Finding the share of Pb replaced by Sn that gives a target mean nearest-neighbour distance for PbTe (rock salt)

For PbTe (rock salt), I searched for the share of Pb replaced by Sn that gives a mean nearest-neighbour distance of 3.2808 Å within 0.0030 Å, using rVV10+SOC in the unnamed code. The setting can only take the values 0, 25, 50, 75 and 100 %.

Starting at 100 % gives 3.2292 Å. Too low at the extreme setting means the remaining settings are all on one side. The next run uses 75 % and returns 3.2469 Å.

A straight line through the last two runs hits the target at about 27 %. The nearest available setting is 25 %, which gives 3.2792 Å. That is close enough to 3.2808 Å to be within the tolerance, so no further runs are needed.